In this part we want to find the shear strain between [001] and [110] at which the mean nearest-neighbour distance of SrTiO3 (cubic perovskite) reaches 2.128 Å, within 0.001 Å. To answer this we ran calculations with LAK in VASP. The runs were limited to 0, +1.5, +3 and +4.5 %, so no other settings were available to us.

The run at 0 % comes out at 2.134 Å. The value from the first run, at the extreme setting, was too high. With only one direction left to go, we moved on to +3 %. This run gave 2.128 Å. That is within the tolerance, so the search stops here.